Using MACE-MPA-0+D3(BJ) in MACE 0.3.16, we calculate the maximum zone-centre phonon frequency without LO shift of 13 crystals that contain tin one at a time until one reaches 733.1 cm⁻¹, within 20.0 cm⁻¹. For each candidate, the table below lists the bulk modulus obtained in earlier calculations.

```json
[
  {"candidate": "SnSe2", "structure": "CdI2 type", "bulk modulus (GPa)": 27.19},
  {"candidate": "Sn3Se4S2", "structure": "P3m1", "bulk modulus (GPa)": 30.98},
  {"candidate": "Sn3Se2S4", "structure": "P-1", "bulk modulus (GPa)": 37.93},
  {"candidate": "SiSn3S8", "structure": "C2/m", "bulk modulus (GPa)": 43.58},
  {"candidate": "ZrHfSn2S8", "structure": "C2/m", "bulk modulus (GPa)": 52.59},
  {"candidate": "ZnSn3O4", "structure": "Amm2", "bulk modulus (GPa)": 39.24},
  {"candidate": "Sc2CdSnO6", "structure": "P-6m2", "bulk modulus (GPa)": 137.90},
  {"candidate": "Si7SnC8", "structure": "Cm", "bulk modulus (GPa)": 210.67},
  {"candidate": "Sn4SeS7", "structure": "P3m1", "bulk modulus (GPa)": 39.54},
  {"candidate": "SnSiO4", "structure": "P-3m1", "bulk modulus (GPa)": 92.33},
  {"candidate": "MgSn3O4", "structure": "Amm2", "bulk modulus (GPa)": 42.87},
  {"candidate": "Li2SnTeO6", "structure": "R3", "bulk modulus (GPa)": 137.01},
  {"candidate": "Ga8GeSnO16", "structure": "P-1", "bulk modulus (GPa)": 146.51}
]
```

Earlier results give a useful pointer here: among crystals that contain tin, those with a higher bulk modulus tend, in most cases, to have a higher maximum zone-centre phonon frequency without LO shift as well.

Starting with Sn3Se2S4, we obtain a maximum zone-centre phonon frequency without LO shift of 301.1 cm⁻¹. As the value is too low, the next candidate should have a higher bulk modulus. For Li2SnTeO6, with 137.01 GPa, the calculation gives 730.1 cm⁻¹. The search thus ends with this crystal, which matches the target of 733.1 cm⁻¹ within the tolerance. In total it took two runs.